# A search among crystals of space group Pmm2 for a given shear modulus

The study searches 12 crystals of space group Pmm2 for one with a shear modulus of 25 GPa, within 3 GPa. We compute the shear modulus for one candidate after another, using PET-OMat-S in UPET 0.3.1.

The table below lists the volume per atom of every candidate from earlier calculations.

```
candidate	volume per atom (Å³)
Co4Ni2Cu5Pt	11.73
MnFe3	10.20
Mg3AsP	23.29
CaMgAsI	37.37
CoPtSiGe	13.90
TiNbAl2Co4	13.00
Ti2TaNbSi8	14.73
Co3Ni2Pd3	12.65
Mg2InAu	20.98
Mn2FeNi4Pt	12.02
ZnSnSbP	27.78
Co3NiPdPt	12.56
```

Earlier results for crystals of space group Pmm2 show that those with a larger volume per atom mostly have a lower shear modulus. This guides the choice of candidates.

The first candidate is MnFe3, and its shear modulus comes out as 137 GPa.

The result exceeds the target. We therefore pick CaMgAsI, whose volume per atom is larger at 37.37 Å³, and obtain 5 GPa.

The value falls short, so we move to ZnSnSbP, with a smaller volume per atom of 27.78 Å³. It returns 26 GPa.

This crystal meets 25 GPa, and the search concludes.